# Screening sheets that contain bromine by band gap

We search 13 sheets that contain bromine for a band gap of 2.964 eV, within 0.100 eV. Each candidate is calculated in turn with WC in SIESTA. Earlier calculations provide the mean nearest-neighbour distance for all candidates. They are listed here.

```
candidate  mean nearest-neighbour distance (Å)
Bi2Br5Cl                                 2.837
V2Br3Cl2F                                2.267
Mg2PBr                                   2.516
V2Br3Cl3                                 2.425
FeBr2                                    2.589
Bi2BrCl5                                 2.761
ZnHgBr4                                  2.672
Bi2Br3Cl3                                2.794
CdHgBr4                                  2.791
Zn2PBr                                   2.370
BiBr3                                    2.892
Hg2PBr                                   2.572
V2Br3F3                                  2.183
```

In earlier results for sheets that contain bromine, mean nearest-neighbour distance and band gap mostly rise together. We pick candidates with this in mind. Hg2PBr is calculated first. The band gap is 0.000 eV. To bring the value up, a crystal with a larger mean nearest-neighbour distance is chosen. This is BiBr3 (2.892 Å), which gives 2.971 eV. This meets the target. BiBr3 gives 2.971 eV. The search took two runs.